## Tuning the volume per atom of Al3InC3 (P-6m2) by strain along [1-100] under uniaxial stress

Goal: find the strain along [1-100] under uniaxial stress that brings the volume per atom of Al3InC3 (P-6m2) to 13.51 Å³, give or take 0.01 Å³. Method: PBEsol, code: VASP. Calculations can be done at -1.5, -0.75, 0, +0.75 and +1.5 %, and at no other setting.

At +0.75 % the result is 13.55 Å³. Our last value was too high, and since stretching a crystal usually gives it more volume, we know where to look next. The run at -0.75 % gives 13.49 Å³. A straight line through the last two runs reaches the target at about -0.25 %. The nearest setting we can use is 0 %, and it gives 13.52 Å³. That is close enough to 13.51 Å³ to count, so the search ends after three runs.